**Matching a target minimum direct gap within films with (010) faces**

I search 9 films with (010) faces for a minimum direct gap of 3.4 eV, within 0.1 eV, calculating each candidate in turn with PBE in Quantum ESPRESSO 7.5.

The table gives the mean nearest-neighbour distance of each candidate, taken from earlier calculations.

```
candidate       crystal structure    film  mean nearest-neighbour distance (Å)
Sn2Pb3S5(010)                C2/m   4.2 Å                                 2.67
ZnCd2Se2S(010)                 Cm   4.2 Å                                 2.40
SiGeO4(010)                    Pc  21.4 Å                                 1.66
In4SbAsP2(010)                 Cm   8.7 Å                                 2.61
TaAlO4(010)                  Pbcn  17.1 Å                                 1.86
Cu2ICl(010)                Pmc2_1  21.0 Å                                 2.43
Al2GaInP4(010)                 Cm   4.0 Å                                 2.33
Y2Cl3(010)                   C2/m   7.7 Å                                 2.68
TaTlS3(010)                  Pnma   7.1 Å                                 2.42
```

Earlier results for films with (010) faces show that those with a larger mean nearest-neighbour distance mostly have a smaller value of minimum direct gap. I use this to choose the next candidate. My first run is for Al2GaInP4(010), and the result is 2.2 eV. Since this falls short, the next candidate should have a smaller mean nearest-neighbour distance. I choose TaAlO4(010), at 1.86 Å, and get 3.3 eV. The search ends with TaAlO4(010), which gives 3.3 eV. I needed two runs.